Of 9 crystals of three elements, we looked for one with a Debye temperature of 385.5 K to within 10.0 K, calculating the Debye temperature with MACE-MPA-0 in MACE for one candidate at a time.

Below is the mean atomic mass of each candidate, which was known before the search.

```
candidate   structure  mean atomic mass (u)
ZnCd2O3          C2/m                  56.4
Co3Ni2Si10       Immm                  38.3
ScIn3O6         P-3m1                  48.5
AlNi3C          Pm-3m                  43.0
TaAlC2         P4/mmm                  58.0
In8NiAu          C222                 117.4
Ni2TeO6      P4_2/mnm                  37.9
Au2PbO4        I4_1/a                  95.0
Al4NiPt          I422                  60.3
```

For crystals of three elements, a higher mean atomic mass had mostly come with a lower Debye temperature in earlier results, so the search followed that trend. For the first candidate, In8NiAu, the Debye temperature came out as 123.8 K. This was too low, so the next candidate had a lower mean atomic mass: TaAlC2, at 58.0 u. It gave 545.0 K. The result was above the target, so Au2PbO4 came next, at a higher mean atomic mass of 95.0 u. It gave 235.9 K. Since the result was too low, we chose Al4NiPt, with a lower mean atomic mass of 60.3 u. It gave 380.5 K. This was the crystal the search had been looking for, found after four runs.